I wanted to know at which share of Al replaced by Ga the density of AlCdSbTe (R3m) would come to 5.2 g/cm³, within 0.1 g/cm³. This was worked out with r2SCAN calculations in the unnamed plane-wave code. For this question, the available settings were 0, 33.3, 66.7 and 100 %, and each run used one of these values.

At 66.7 %, the first calculation gave 5.4 g/cm³.
The value was above the target. Since one run could not show the direction, a second run was made at 100 %, which gave 5.6 g/cm³.
A linear estimate from the last two runs put the target at about 33 %. The closest setting available was 33.3 %, and the run there gave 5.2 g/cm³.
This was within the tolerance of the target, so the search ended.